For Al5GaN6 (Cm), the share of N replaced by O is sought at which the maximum gap near the Fermi level comes to 2.9 eV, within 0.1 eV. Each run is a calculation with r2SCAN in VASP. The set of settings at which calculations were possible is limited to 0, 5.56, 8.33 and 16.67 %.

At 8.33 %, the initial run yields 3.9 eV.

The value lies above the target. To establish the direction in which to proceed, a second run is made at 16.67 %, with the result 2.9 eV. This lies within the tolerance around the target of 2.9 eV, and the search ends after two runs.